Among 8 crystals that contain aluminium, we look for one with a volume per atom of 11.00 Å³, to within 0.09 Å³. Each candidate is calculated in turn with PBE+U, using GPAW 26.7.0. Each candidate's mean atomic mass is known in advance. Here they are.

```
candidate  structure  mean atomic mass (u)
AlGaHg2O4      P-3m1                 70.24
AlAuO2          R-3m                 63.99
AlCuO2          R-3m                 30.63
AlCuSe2         R-3m                 62.12
AlGaCu2O4       P2/m                 35.97
AlAgO2          R-3m                 41.71
AlInCu2O4       P2/m                 41.61
AlGaCu2O4      P-3m1                 35.97
```

Earlier results for crystals that contain aluminium show that those with a higher mean atomic mass mostly have a larger volume per atom, and this guides the choice.

We start with AlCuSe2, which gives 22.71 Å³. We are above the target, so we move to a lower mean atomic mass and take AlCuO2 (30.63 u). The result is 10.39 Å³. Since the value is too low, we pick a candidate with a higher mean atomic mass. That is AlGaCu2O4 (P2/m), at 35.97 u, which yields 11.01 Å³. At 11.01 Å³, AlGaCu2O4 (P2/m) lies within the tolerance, so the search ends after three runs.